Candidates are calculated one after another until one has a static permittivity of 28.0, within 1.0. The pool holds 12 crystals that contain oxygen. The method is PBE in VASP 6.6.1.

The minimum direct gap of every candidate is known from earlier calculations. It is listed below.

| candidate | minimum direct gap (eV) |
|---|---|
| TiCO4 (I4_1/amd) | 2.2 |
| KIO4 (I4_1/a) | 2.4 |
| Ca4PdO6 (R-3c) | 1.8 |
| HfSiO4 (I-4m2) | 4.1 |
| Li4H3BrO3 (P2_1/m) | 4.6 |
| Sr2Li2Mg2O5 (P-3m1) | 3.6 |
| SrSnO3 (cubic perovskite) | 1.8 |
| Li2TaNbO6 (Pmm2) | 2.0 |
| Mg2ZnCdO4 (P4mm) | 1.7 |
| TiO2 (P6_222) | 3.4 |
| Mg2TiSiO6 (R3) | 3.4 |
| ZrWN2O2 (Pc) | 1.3 |

This search draws on earlier results for crystals that contain oxygen. In those, the static permittivity was mostly lower when the minimum direct gap was larger. The next candidate is chosen accordingly.

First, SrSnO3 is calculated. It gives 90.5. This is above the target. The next candidate should have a larger minimum direct gap. The choice is HfSiO4 (4.1 eV), which gives 27.9. This result meets the target of 28.0. The search ends with this crystal.